For GaSe (R3m), the strain along [1-100] under uniaxial stress is sought that gives a uniaxial stress of -1.079 GPa, with a tolerance of 0.200 GPa. All runs use r2SCAN+D3(BJ) in the unnamed code. The protocol allows calculations at -2, -1, +1 and +2 % and at no intermediate or further settings.

First setting: +2 %. Result: 1.839 GPa. At this stage the result is too high, and more stretching needs more tensile stress. Setting -1 % is therefore run next. It gives -0.963 GPa. The value is within the tolerance, which ends the search after two runs.